Our question: at what pressure does the mean nearest-neighbour distance of NiPdPt2Si4 (Pm) reach 2.3692 Å, within 0.0010 Å? We answer it with PBEsol calculations in GPAW 26.7.0. The available settings are 0, 2, 4 and 8 GPa. No values in between can be computed here.

First try: 0 GPa. This gives 2.3751 Å.

So far the value is too high. Since pressure usually brings the atoms closer together, the search moves to 2 GPa. That run gives 2.3689 Å. This is within the tolerance, and the search ends. In total we made two runs.